## Searching crystals that contain aluminium for a given longitudinal speed of sound

Among 10 crystals that contain aluminium, which one has a longitudinal speed of sound of 6.41 km/s to within 0.10 km/s? I find out by calculating candidates one by one with rev-vdW-DF2, in CP2K. Known beforehand is the mean atomic mass of each candidate. It is listed here.

| candidate | structure | mean atomic mass (u) |
|---|---|---|
| BaAl2 | cubic Laves | 64 |
| AlRu | CsCl type | 64 |
| AlP | wurtzite | 29 |
| CaAl2 | cubic Laves | 31 |
| Al2In2SbP3 | Amm2 | 62 |
| GaAlN2 | P-4m2 | 31 |
| AlAs | zinc blende | 51 |
| SrAl2Te4 | I422 | 93 |
| Li2AlAg | F-43m | 37 |
| YAl2InN4 | P-42m | 39 |

Among crystals that contain aluminium, a higher mean atomic mass has mostly gone with a lower longitudinal speed of sound in earlier results. I let this guide which candidate to try.

YAl2InN4 comes first and gives 6.78 km/s. That is too high, so I turn to a crystal with a higher mean atomic mass: Al2In2SbP3, whose mean atomic mass is 62 u. It gives 5.10 km/s. Since the result lies below the target, I choose a candidate with a lower mean atomic mass. It is AlAs (51 u), and the result is 5.80 km/s. The search ends without a match. From the results so far and the rule that guided the search, the wanted crystal should have a mean atomic mass between 39 u and 51 u, but none of the untried candidates falls in that range. The closest result was that of YAl2InN4, at 6.78 km/s.